The question was which of 8 crystals that contain silver reaches a maximum zone-centre phonon frequency without LO shift of 172.0 cm⁻¹ within 7.0 cm⁻¹, and we answered it by calculating one candidate at a time with PBEsol in the unnamed plane-wave code.

From earlier calculations, the candidates have the following values of mean nearest-neighbour distance.

```
candidate            mean nearest-neighbour distance (Å)
K5AgS3 (P-62m)                                    2.8521
Ca3Ag3As2P (P-6)                                  2.7524
Cu2Ag (cubic Laves)                               2.5525
In2Ag (I4/mcm)                                    2.8993
InAg7 (Fm-3m)                                     2.8965
Ag2SiTe3 (Cmc2_1)                                 2.5823
Mn2GaAgTe4 (I-42m)                                2.6639
Cu2AgIr (P4/mmm)                                  2.5881
```

Earlier results for crystals that contain silver show that those with a larger mean nearest-neighbour distance mostly have a lower maximum zone-centre phonon frequency without LO shift, which guides the choice among these candidates.

A first calculation for Ca3Ag3As2P yields a maximum zone-centre phonon frequency without LO shift of 255.4 cm⁻¹.

Since the result is too high, we chose InAg7, whose mean nearest-neighbour distance is larger at 2.8965 Å, and obtained 174.3 cm⁻¹.

The target, 172.0 cm⁻¹, is thus matched within the tolerance, and the search ends with this crystal after two runs.